## Searching among crystals of space group R3m for a target elastic constant C13

Among 14 crystals of space group R3m, we look for an elastic constant C13 of 15 GPa, within 2 GPa, by computing one candidate at a time with PBE in SIESTA. We list the formation energy of all candidates, taken from earlier calculations, in the table below.

| candidate | formation energy (eV/atom) |
|---|---|
| HgCdTe2 | -0.32 |
| Li2Ag | -0.11 |
| GeSnN2 | 0.09 |
| ZnCdO2 | -1.31 |
| MgZnSe2 | -0.97 |
| NaLiBrCl | -1.94 |
| KNbS3 | -1.16 |
| AlSbP2 | -0.07 |
| Al2SbAs | -0.31 |
| HgZnTe2 | -0.29 |
| GaAuSe2 | -0.18 |
| InAlSb2 | -0.14 |
| ZnCuSe2 | -0.29 |
| MgGeN2 | -0.50 |

The choice of candidates follows a trend seen in earlier results for crystals of space group R3m. In these, a higher formation energy usually comes with a lower elastic constant C13. For AlSbP2, the first candidate, the calculation gives 9 GPa. This is too low, so we turn to a crystal with a lower formation energy: GaAuSe2, with a formation energy of -0.18 eV/atom, gives 25 GPa. This is too high, so we turn to a crystal with a higher formation energy: Li2Ag, with a formation energy of -0.11 eV/atom, gives 14 GPa. With this result inside the tolerance, the search identifies this crystal and concludes after three runs.